Selection of a crystal with a chosen minimum optical phonon frequency from crystals that contain gallium

Candidates from a set of 11 crystals that contain gallium are calculated in turn, with PBEsol in VASP, until one has a minimum optical phonon frequency within 4 cm⁻¹ of 52 cm⁻¹. Earlier calculations give the volume per atom for every candidate. The values are as follows.

```
candidate     structure  volume per atom (Å³)
Al3GaSb2As2        Pmm2                25.903
GaAg3        Cu3Au type                16.380
Ga2InAsP2         I-4m2                22.655
Zn2AlGa3O8         R-3m                10.173
Ga3In2Sb5          Imm2                30.898
GaTlBi2           P-4m2                27.747
AlGaB2As4         P-42m                17.932
GaInSe2          Pmn2_1                23.719
YAl2GaN4           C2/m                10.159
Ga3AlAs4            R3m                22.747
GaInO3              R-3                11.195
```

Earlier results for crystals that contain gallium show that those with a larger volume per atom mostly have a lower minimum optical phonon frequency. This guides the choice. The calculation for GaInO3, the first candidate, yields 132 cm⁻¹. To bring the value down, a candidate with a larger volume per atom is taken: Al3GaSb2As2, at 25.903 Å³. The result is 52 cm⁻¹. This crystal fulfils the condition. The search ends after two runs.